The aim was to find the biaxial strain in the (001) plane that brings the isotopically pure lattice thermal conductivity at 300 K of Al2InN3 (I-4m2) to 96 W/(m K), within 1 W/(m K). The calculations used PBEsol in VASP. The accessible settings are restricted to -4.5, -3, -1.5 and 0 %.

At 0 %, the first calculation gave 89 W/(m K).
Starting at the limit of the range, the first run gave too low a value. The remaining settings all lie on one side of it. Of these, −3 % comes next. Its run gives 101 W/(m K).
A straight line through the last two runs reaches the target at about −1.8 %. The nearest available setting is −1.5 %, which gave 96 W/(m K).
This lies within the tolerance of the target value. No further runs are needed.